Progress on matching a set bulk modulus among crystals that contain silver

We set out to find which of 16 crystals that contain silver has a bulk modulus of 102.96 GPa, within 6.00 GPa, calculating the bulk modulus with MACE-MPA-0 in MACE for one candidate at a time.

The formation energy of each candidate is known from earlier calculations and is listed in the table below.

| candidate | structure | formation energy (eV/atom) |
|---|---|---|
| Zn3Ag3GeSn | Pm | 0.0723 |
| LiAg7O4 | R-3m | −0.3783 |
| CoAgPtRu | Pmmm | 0.3707 |
| Y3Ag2 | P4/mbm | −0.2384 |
| AgAu3Sn4 | Pmma | −0.1312 |
| Mn3Cu5Ag2 | P4/mmm | 0.1395 |
| RbCuAgBr4 | P4/nmm | −0.7869 |
| Al12Ag3Au | Im-3m | −0.0026 |
| TiZnAg2O4 | P-3m1 | −1.4297 |
| EuAgPdAs2 | P4/nmm | −0.6829 |
| Ag6IClO2 | P4/mmm | −0.2099 |
| MnAgAsS3 | Cc | −0.2683 |
| CoNi2AgGe4 | Pm | −0.1054 |
| ScZrAg3Hg3 | Pm | −0.1389 |
| Co5Cu2Ag | Pm | 0.2459 |
| TaAgRu2 | Heusler | 0.1174 |

Within crystals that contain silver, earlier results show the formation energy and the bulk modulus rising together for the most part, with a higher formation energy mostly meaning a higher bulk modulus, and this informed the order of the search.

Our starting point was Co5Cu2Ag, for which the calculation gave 158.52 GPa.

That was higher than wanted, so the search continued with Ag6IClO2, which has a lower formation energy at −0.2099 eV/atom. Its result was 62.79 GPa.

The last two results, joined by a straight line, suggest a formation energy of about −0.0186 eV/atom. The nearest remaining candidate is Al12Ag3Au (−0.0026 eV/atom), for which we found 81.28 GPa.

Following a straight line through the previous two results, we looked for a formation energy near 0.2405 eV/atom. The best match left was Mn3Cu5Ag2, with 0.1395 eV/atom, and it gave 103.81 GPa.

The search therefore stopped with this crystal as the one being looked for.